Maximum zone-centre phonon frequency without LO shift across crystals that contain silicon: search for a target value

Candidates come from a set of 11 crystals that contain silicon, and PBEsol calculations in VASP 6.6.1 give the maximum zone-centre phonon frequency without LO shift of each in turn until one reaches 416 cm⁻¹, within 20 cm⁻¹.

Earlier calculations give the volume per atom of each candidate, as listed below.

```
candidate              volume per atom (Å³)
SrAg2Si2 (I4/mmm)                     19.56
ZrSiGeO6 (P2)                         18.26
HfTiSi (P-62m)                        16.75
NbNi2Si2 (I4/mmm)                     12.66
CaSi (Cmcm)                           23.07
ZnSiBiSb (I2_12_12_1)                 28.61
NaSr2SiI (P4mm)                       42.02
WSiGe2 (P-4m2)                        21.90
Si3Ge5Sn2 (I-4m2)                     23.90
HfSi4C5 (I-4)                         11.29
Ga2SiS (I-42d)                        21.30
```

For crystals that contain silicon, earlier results indicate that the volume per atom and the maximum zone-centre phonon frequency without LO shift mostly move in opposite directions. The search therefore picks candidates by their volume per atom.

We start with WSiGe2, which gives 321 cm⁻¹.

This is too low, so the next candidate has a smaller volume per atom: SrAg2Si2, at 19.56 Å³. It gives 405 cm⁻¹.

That identifies the crystal in question, which ends the search after two runs.